We calculate the band gap of 14 crystals of space group Cm that contain arsenic one after the other with r2SCAN in VASP, until a value lies within 0.070 eV of 1.233 eV. For each candidate, the formation energy is known from earlier calculations:

```
candidate        formation energy (eV/atom)
Al4Ga2Sb5As                         -0.2806
Al4GaAsP4                           -0.6770
AlGaIn2As3P                         -0.4518
Al2In3As3P2                         -0.4886
GaSb4As5                            -0.0454
Al3Ga3Sb4As2                        -0.3165
Al3As2P                             -0.6653
AlGaIn4As3P3                        -0.4169
In3AsPN                             -0.1933
In3SbAs2                            -0.3198
Al2Ga6In4Sb9As3                     -0.2739
Al2Ga3InAs5P                        -0.5005
Ga2SbAs                             -0.2981
AlGa3InAs3P2                        -0.4865
```

Among crystals of space group Cm that contain arsenic, a higher formation energy has mostly gone with a smaller band gap in earlier results, and the search uses this as a guide.

For In3SbAs2, the first candidate, the band gap comes out at 0.000 eV. Since the value is below the target, the next candidate has a lower formation energy: Al3As2P at -0.6653 eV/atom, giving 1.753 eV. Joining the last two results by a straight line gives a formation energy of roughly -0.5628 eV/atom. Among those left, Al2Ga3InAs5P is nearest at -0.5005 eV/atom. It yields 1.122 eV. After three runs, the search ends without a match. The results and the guiding rule place the required formation energy between -0.6653 eV/atom and -0.5005 eV/atom, but no untried candidate falls in that interval. The nearest value came from Al2Ga3InAs5P, with 1.122 eV.